Finding the biaxial strain in the (0001) plane at which Ce2ZrO6 (P-3m1) reaches a target volume per atom

The volume per atom of Ce2ZrO6 (P-3m1) should come to 12.80 Å³, within 0.01 Å³. Calculations in the chgnet package with CHGNet 0.3.0+D3(BJ) show at which biaxial strain in the (0001) plane this happens. Runs are possible only at -0.8, 0, +0.8 and +1.6 %.

Starting at 0 %, the calculation returns 12.64 Å³. With the value too low, the search turns to +1.6 %, because stretching a crystal usually gives it more volume. The run gives 12.80 Å³. The result is close enough to the target of 12.80 Å³. The search stops here.